The task is to find which of 12 films with (110) faces has an electron affinity of 3.78 eV, within 0.10 eV. The electron affinity is calculated for one candidate at a time, with PBE0@PBE in GPAW. The structures used here come from an earlier relaxation with PBE.

Earlier calculations give the band gap for every candidate. They are listed below.

```
candidate    crystal structure    film  band gap (eV)
ZrSiO4(110)           I4_1/amd   4.7 Å          6.614
KI(110)              CsCl type   6.1 Å          4.757
SrCO3(110)                Pnma  11.2 Å          5.912
GaP(110)           zinc blende   5.8 Å          1.791
GaInN2(110)              I-42d   6.8 Å          2.259
GaN(110)           zinc blende   8.0 Å          3.262
MgO(110)             rock salt  15.0 Å          4.396
SiSe2(110)               I-42d   8.0 Å          3.548
AlP(110)           zinc blende  11.7 Å          2.628
CaO(110)             rock salt  13.7 Å          4.351
Al2O3(110)                C2/m   5.7 Å          6.394
SnS(110)                  Pnma   7.6 Å          2.265
```

Among films with (110) faces, a larger band gap mostly goes with a smaller electron affinity. The search uses this to pick candidates. A first calculation for GaInN2(110) yields an electron affinity of 4.33 eV. The target is lower than this. A larger band gap is needed. GaN(110), with 3.262 eV, yields 3.72 eV. The target of 3.78 eV is reached within the tolerance. This crystal is the answer, found after two runs.